## Choice of a crystal among films with (001) faces by ionisation energy

Of 10 films with (001) faces, one is sought whose ionisation energy comes to 8.1 eV, within 0.1 eV. Each candidate is calculated in turn with LDA in VASP 6.6.1.

Earlier calculations give the mean nearest-neighbour distance of each candidate:

| candidate | crystal structure | film | mean nearest-neighbour distance (Å) |
|---|---|---|---|
| Mg4ZnO5(001) | Immm | 7.4 Å | 2.0132 |
| SiGeO4(001) | P-42_1m | 11.1 Å | 1.7848 |
| Sn2Pb3S5(001) | – | 15 Å, Sn at the surface | 2.7477 |
| TaNO(001) | P2_1/c | 10.1 Å | 1.9623 |
| MgF2(001) | rutile | 4.5 Å | 1.8718 |
| Ta2O5(001) | C2/m | 6.9 Å | 1.9016 |
| InCl(001) | – | 9 Å, In at the surface | 2.7751 |
| SiO2(001) | – | 9 Å, O at the surface | 1.5856 |
| LiBeAs(001) | P4/nmm | 12.1 Å | 2.4115 |
| SrS(001) | – | 9 Å, Sr at the surface | 2.9275 |

Among films with (001) faces, a larger mean nearest-neighbour distance has mostly gone with a lower ionisation energy in earlier results, and the search uses this as a guide.

For the first candidate, LiBeAs(001), the ionisation energy comes out as 3.4 eV. The result is too low. A crystal with a smaller mean nearest-neighbour distance follows, SiO2(001) at 1.5856 Å, and gives 8.1 eV. This is the crystal that was looked for, and the search stops here.